Finding the biaxial strain in the (001) plane that gives TiVO4 (I-4m2) a target strain normal to the plane

At which biaxial strain in the (001) plane does the strain normal to the plane of TiVO4 (I-4m2) come to -2.3 %, within 0.3 %? Calculations with PBEsol in VASP 6.6.1 answer the question. The data set contains runs at -1.5, -0.75, +0.75 and +1.5 % only.

A first run at +0.75 % returns -1.2 %. Because the value is too high and a crystal that is stretched in a plane usually gets thinner across it, the search chooses +1.5 % next. That run returns -2.3 %. This value falls within the tolerance of the target, so the search ends here after two runs.